Which of the 10 crystals that contain indium has an elastic constant C12 of 81.90 GPa? A result within 2.00 GPa is accepted, and the elastic constant C12 is obtained for each candidate separately from GFN1-xTB calculations in tblite. The mean nearest-neighbour distance of each candidate is known from earlier calculations and is listed in the table below.

| candidate | mean nearest-neighbour distance (Å) |
|---|---|
| Al5In2P7 (I-4m2) | 2.43 |
| Al2InAsP4 (P3m1) | 2.42 |
| YGa6InN8 (P-42m) | 2.00 |
| Ga4InAs4P (I-4) | 2.46 |
| In6AsP5 (R3) | 2.59 |
| Ga3InAsN3 (P3m1) | 2.11 |
| GaIn4AsP4 (R3m) | 2.53 |
| InB3P4 (I-42m) | 2.09 |
| Sc2Ga5InN8 (P-42m) | 1.96 |
| In5As2P3 (I-4m2) | 2.59 |

Earlier results for crystals that contain indium show a tendency for a larger mean nearest-neighbour distance to go with a lower elastic constant C12, and this tendency guides the search. The search is begun with GaIn4AsP4, for which 48.11 GPa is obtained. Since the result falls short of the target, the next candidate should have a smaller mean nearest-neighbour distance. Ga3InAsN3 is chosen (2.11 Å), and 54.62 GPa is obtained. The value lies below the target. A candidate with a smaller mean nearest-neighbour distance is therefore needed, and Sc2Ga5InN8, with 1.96 Å, is calculated, giving 81.32 GPa. This result is within the tolerance of the target, so the search among the crystals is complete.